Using SevenNet with SevenNet-0, candidates from 13 crystals with the wurtzite structure are calculated one by one until one has a lattice parameter a of 2.5893 Å within 0.0600 Å.

Already known for every candidate is its mean atomic mass, given here.

| candidate | mean atomic mass (u) |
|---|---|
| CuI | 95.22 |
| MnO | 35.47 |
| BN | 12.41 |
| GaSb | 95.74 |
| GaAs | 72.32 |
| GaP | 50.35 |
| GaN | 41.87 |
| MnN | 34.47 |
| BP | 20.89 |
| AlSb | 74.37 |
| AlN | 20.49 |
| BeTe | 68.31 |
| SiSn | 73.40 |

The choice is guided by earlier results for crystals with the wurtzite structure: where the mean atomic mass is higher, the lattice parameter a is mostly larger too. First up: MnN, with a lattice parameter a of 2.9607 Å. Too high. Turning to a lower mean atomic mass, the next candidate is AlN (20.49 u), which gives 3.1277 Å. Contrary to the rule of thumb, AlN takes the result away from the target, showing that mean atomic mass is not the whole story. Searching continues. Since the result exceeds the target, BN follows, with a lower mean atomic mass of 12.41 u, and yields 2.5555 Å. This crystal is the one sought, matching 2.5893 Å. The search ends after three runs.